### Tuning the mean nearest-neighbour distance of Sn (I4_1/amd) by share of Sn replaced by Si

To find the share of Sn replaced by Si at which Sn (I4_1/amd) had a mean nearest-neighbour distance of 2.5890 Å, within 0.0300 Å, a series of PBE calculations was run in GPAW. Runs were possible at 0, 12.5, 50, 75 and 100 % and at no intermediate or further settings.

Starting at 100 %, the first result was 2.4914 Å. At the outermost setting the value was too low. This left the settings on one side only, and of these 75 % was taken next. It gave 2.5757 Å. Since this fell within the tolerance, the search stopped after two runs.